The target is a band gap of 6.52 eV, within 0.10 eV. The candidates are 13 films that contain tin. Each is calculated in turn with r2SCAN in the unnamed code. Each candidate's mean nearest-neighbour distance was calculated before. The values are listed here.

| candidate | crystal structure | film | mean nearest-neighbour distance (Å) |
|---|---|---|---|
| Cu2AgSn(001) | Cmcm | 6.6 Å | 2.682 |
| Ba2Sn3O8(110) | C2/m | 17.1 Å | 2.126 |
| Sn2SeS(11-20) | R-3m | 4.2 Å | 2.660 |
| NiIrSn4(101) | P4/mmm | 3.6 Å | 2.671 |
| AuPdSn8(010) | C222 | 11.5 Å | 2.780 |
| Si3GeSnC3(11-20) | P3m1 | 8.3 Å | 1.943 |
| GeSnSeS(11-20) | R3m | 8.0 Å | 2.545 |
| SnO2(100) | rutile | 14.5 Å | 2.038 |
| Al8SiSnC4(11-20) | – | 7 Å, Sn at the surface | 2.042 |
| SrSnS2(010) | P2_1/c | 17.5 Å | 2.686 |
| CuAuPdSn2(11-20) | P3m1 | 4.4 Å | 2.667 |
| Cu2Ag2PdSn(001) | – | 13 Å, Pd at the surface | 2.681 |
| Li2SnF6(10-10) | P-31m | 8.7 Å | 1.941 |

We limit the rule to films that contain tin. For these, earlier results show that a larger mean nearest-neighbour distance mostly means a smaller band gap. The next candidate is chosen accordingly. The first candidate is GeSnSeS(11-20). Its band gap comes out as 1.10 eV. Too low. The next candidate needs a smaller mean nearest-neighbour distance. We take Li2SnF6(10-10), at 1.941 Å. The result is 6.51 eV. This crystal meets the target of 6.52 eV. The search stops here.